**GaAlAs2 (R3m): finding the thickness of a film with (11-20) faces that gives the wanted electron affinity**

We want the electron affinity of GaAlAs2 (R3m) to be 4.324 eV, give or take 0.030 eV. The setting we change is the thickness of a film with (11-20) faces. Each run is a PBEsol calculation in VASP 6.6.1. Only a fixed set of settings can be run: 6, 10, 14 and 18 Å.

At 14 Å, the first run gives 4.425 eV. The result is too high. To see which way to go, we need a second run. At 18 Å we get 4.315 eV. The search ends here, after two runs, since this result meets the target within the tolerance.